Which of the crystals of space group P4/mmm that contain fluorine has the band gap we want?

We search 9 crystals of space group P4/mmm that contain fluorine for one with a band gap of 4.1 eV, allowing 0.3 eV either way. Each candidate is calculated on its own, with PBE in VASP.

From earlier calculations we already know the formation energy of each candidate. Here they are:

| candidate | formation energy (eV/atom) |
|---|---|
| NaCuF2 | -1.7417 |
| InH2F | -0.6085 |
| Cs2WCl2F4 | -1.7709 |
| BaCaF4 | -3.8680 |
| CsAgF2 | -1.6357 |
| Li2ClF | -2.2387 |
| AlH2F | -1.1463 |
| CsNaF2 | -2.4571 |
| CsLiCdF4 | -2.3375 |

To choose well, we use what earlier results show for crystals of space group P4/mmm that contain fluorine, namely that a higher formation energy mostly comes with a smaller band gap. Our first candidate, Cs2WCl2F4, gives 0.0 eV. We are below the target, which points to a lower formation energy. The next candidate is CsNaF2, with a formation energy of -2.4571 eV/atom, and it gives 3.9 eV. With 3.9 eV for CsNaF2, we have reached the target of 4.1 eV, after two runs.